We search for the biaxial strain in the (10-10) plane that brings the mean nearest-neighbour distance of ZnTe (P6_422) to 2.643 Å, with a tolerance of 0.002 Å. Each run uses SG4 in VASP. The calculations can be set up for the following settings and no others: -3, -2, -1 and 0 %.

We start at 0 % and obtain 2.657 Å.

So far the result is too high. We know that stretching a crystal usually moves its atoms apart. This points to -1 % as the next setting, which gives 2.643 Å. The value is close enough to the target, so the search ends after two runs.